A defect formation energy of 1.710 eV, to within 0.070 eV, is sought among 15 tellurium vacancies. One candidate at a time is calculated with PBE+D3(BJ) in VASP. The table below lists the candidates together with their maximum shift of a host atom, as obtained in earlier calculations.

| candidate | crystal structure | defect | max. shift of a host atom (Å) |
|---|---|---|---|
| BiSb3Te5Se | R3m | Te vacancy (site 1 of 5), cell of 29 atoms | 0.16 |
| In3Te4 | R-3m | Te vacancy (6-fold site), cell of 27 atoms | 0.24 |
| ZrTe2 | CdI2 type | Te vacancy, cell of 26 atoms | 0.27 |
| ZrHf3Te3Se5 | Pm | Te vacancy (site 2 of 3), cell of 23 atoms | 0.05 |
| WMoTeSe3 | P3m1 | Te vacancy, cell of 23 atoms | 0.10 |
| Mo2TeSe3 | P3m1 | Te vacancy, cell of 23 atoms | 0.10 |
| W3MoTe8 | Pm | Te vacancy (site 3 of 8), cell of 23 atoms | 0.28 |
| Bi2Sb2Te5S | C2/m | Te vacancy (next to 4 Bi and 2 Sb), cell of 29 atoms | 0.29 |
| BiSb3Te4Se2 | R3m | Te vacancy (site 3 of 4), cell of 29 atoms | 0.15 |
| HfTiTe4 | P-3m1 | Te vacancy (next to 3 Hf), cell of 23 atoms | 0.08 |
| BiSb3Te5S | Cm | Te vacancy (site 1 of 5), cell of 29 atoms | 0.42 |
| GaInTeSe | R3m | Te vacancy, +1% biaxial strain in the (0001) plane, cell of 27 atoms | 0.49 |
| Hg2Sb2Te5 | P-3m1 | Te vacancy (next to 3 Sb), cell of 35 atoms | 0.31 |
| Sb4Te5Se | Cm | Te vacancy (site 4 of 5), cell of 29 atoms | 0.51 |
| Bi5SbTe9 | Cm | Te vacancy (site 2 of 6), cell of 29 atoms | 0.45 |

Earlier results for tellurium vacancies show that a larger maximum shift of a host atom mostly goes with a lower defect formation energy. This is used to guide the choice of candidates. For the Te vacancy in WMoTeSe3, the first candidate, a defect formation energy of 2.314 eV is calculated. Since the result is too high, a larger maximum shift of a host atom is required. The candidate the Te vacancy in ZrTe2 (0.27 Å) gives 1.533 eV. By a straight line through the last two points, the target lies near a maximum shift of a host atom of 0.23 Å. The Te vacancy in In3Te4, with 0.24 Å, comes closest and gives 1.686 eV. This is the crystal that was sought, and the search ends after three runs.